My aim in this section is to find the biaxial strain in the (001) plane at which Si3Ge2 (C2/m) attains a density of 3.689 g/cm³, to within 0.010 g/cm³. The calculations were done with PET-OMAD-S, using UPET. Calculations are available only at the following settings: -2.4, -1.2, 0, +1.2 and +2.4 %.

The run at +2.4 %, with which I began, gives 3.539 g/cm³. The search has so far produced a value that is too low. As stretching a crystal usually lowers its density, the setting to try next is +1.2 %. Its result is 3.585 g/cm³. Drawing a straight line through the two most recent points, I expect the target at about -1.5 %. The nearest setting I can use is -1.2 %, giving 3.685 g/cm³. That is close enough to 3.689 g/cm³, and the search is complete.